Task: determine the biaxial strain in the (001) plane for which the density of AlCo (CsCl type) equals 6.20 g/cm³ to within 0.01 g/cm³, using PBE calculations in VASP 6.6.1. The available settings are -2, -1, 0, +1 and +2 %. Runs cannot be performed anywhere else.

At 0 % the result is 6.16 g/cm³. The value so far is too low. Since stretching a crystal usually lowers its density, the next setting to try is -1 %, which gives 6.22 g/cm³. Between the neighbouring settings -1 % and 0 % the result passes 6.20 g/cm³, but neither comes within the tolerance. The best available is -1 %, giving 6.22 g/cm³. Drawing a straight line between the two results, the target would be reached at about -0.7 %.